## Tuning the volume per atom of TiC (rock salt) by pressure

The question addressed here is at which pressure the volume per atom of TiC (rock salt) comes to 10.001 Å³ within 0.020 Å³. Calculations with rSCAN in GPAW 26.7.0 provide the answer. Runs can be carried out at 0, 2.5, 5 and 10 GPa, and at no other setting.

At 0 GPa, the initial run gives 10.097 Å³.

Physical reasoning fixes the next step. The present value is too high, and pressure lowers the volume per atom, so the search continues with 5 GPa, giving 9.916 Å³.

A linear estimate from the last two results places the target near 2.7 GPa. The closest setting available, 2.5 GPa, yields 10.004 Å³.

With the result inside the tolerance, the search is complete after three runs.

The runs described above are listed below in the order in which they were performed.

| pressure (GPa) | volume per atom (Å³) |
|---|---|
| 0 | 10.097 |
| 5 | 9.916 |
| 2.5 | 10.004 |